At which share of Cd replaced by Zn does the density of CdCN2 (R-3m) come to 4.21 g/cm³? The answer is found by calculations with PET-OMat-S in UPET. A deviation of up to 0.03 g/cm³ is accepted. Only the settings 0, 33.3, 66.7 and 100 % are available for runs.

Run one uses 0 %. It yields 4.61 g/cm³. An extreme setting was used first. Its result is too high. This leaves the settings on one side only. The workflow selects 66.7 % from them and obtains 4.23 g/cm³. The target of 4.21 g/cm³ is reached within the tolerance. The search stops after two runs.